### A worked example: the band gap of BN (wurtzite) as a function of the shear strain between [11-20] and [1-100]

In this example, the question is at which shear strain between [11-20] and [1-100] the band gap of BN (wurtzite) reaches 4.920 eV, within 0.005 eV. To answer it, we run calculations with PBEsol in VASP. In this tutorial, the only settings we can run are 0, +0.75, +1.5 and +2.25 %.

As a first run, we take +1.5 %. This gives 4.887 eV. This value is below the target, and one point alone does not show the direction to move. A second run at 0 % gives 4.949 eV. Next, we draw a straight line through the last two points. It meets the target near +0.70 %, so we run at +0.75 %, the closest setting, and get 4.918 eV. Here the result matches the target of 4.920 eV within the tolerance, and the search ends.